Target lattice parameter c for Mg7MnAs4 (P-42m): search over the pressure

Sought is the pressure at which Mg7MnAs4 (P-42m) has a lattice parameter c of 7.03 Å (within 0.02 Å). Calculations with PBE in VASP are used for this. Runs can be performed at the following settings only: 0, 1, 2 and 3 GPa.

The search is started at 3 GPa, where 6.69 Å results. Because pressure usually shortens the lattice parameters, a value that is too low indicates on which side the next setting should lie. The setting 2 GPa was taken and yielded 6.81 Å. The linear estimate from the last two runs is about 0.2 GPa. At 0 GPa, the closest setting available, 7.18 Å is obtained. A straight line through the last two runs reaches the target at about 0.8 GPa. The nearest available setting, 1 GPa, gives 7.04 Å. The result lies close enough to the target, and no further runs are needed. In total, four runs were made.